The aim of this search is to identify, among 10 crystals of four elements, one whose formation energy equals -1.4443 eV/atom to within 0.0700 eV/atom. Each candidate was calculated individually with MACE at the MACE-MPA-0 level.

The following table lists, for each candidate, the mean nearest-neighbour distance established in earlier calculations.

| candidate | structure | mean nearest-neighbour distance (Å) |
|---|---|---|
| CoIrSiGe | Pmn2_1 | 2.3706 |
| TaCo8NiMo2 | Pmm2 | 2.5295 |
| Sr6SiGeO2 | Imm2 | 2.6698 |
| Fe4Co2NiPt | C2/m | 2.5421 |
| NaLaRu2O6 | Amm2 | 2.0959 |
| K2MoBr3Cl3 | R3m | 2.7141 |
| MgZn4Cd3O8 | Cm | 2.0342 |
| La2YTaO7 | Cmmm | 2.1649 |
| Zn4SiGeO8 | I-4 | 1.7942 |
| Zn4HgSeS4 | R3m | 2.3922 |

Among crystals of four elements, a larger mean nearest-neighbour distance has in earlier results mostly gone with a higher formation energy. The selection of candidates was guided accordingly.

For La2YTaO7, taken first, the result is -3.4941 eV/atom. As the result falls short of the target, we turned to K2MoBr3Cl3, whose mean nearest-neighbour distance is larger (2.7141 Å). The calculated value is -1.3960 eV/atom. This crystal meets the requirement, and no further candidates were examined.